Finding the biaxial strain in the (001) plane that gives W2MoSi6 (C2/m) a target mean nearest-neighbour distance

The question here is at which biaxial strain in the (001) plane the mean nearest-neighbour distance of W2MoSi6 (C2/m) reaches 2.562 Å, within 0.004 Å, and we answer it with PET-OMAD-S calculations in UPET. Runs are only possible at the following settings: -4.5, -3, -1.5 and 0 %.

The first run, at −4.5 %, gives 2.510 Å. Our current value is too low. Physics points the way here: stretching a crystal usually moves its atoms apart. Following that, we moved to −1.5 % and obtained 2.565 Å. This lies within the tolerance of the target, so the search ends here, after two runs.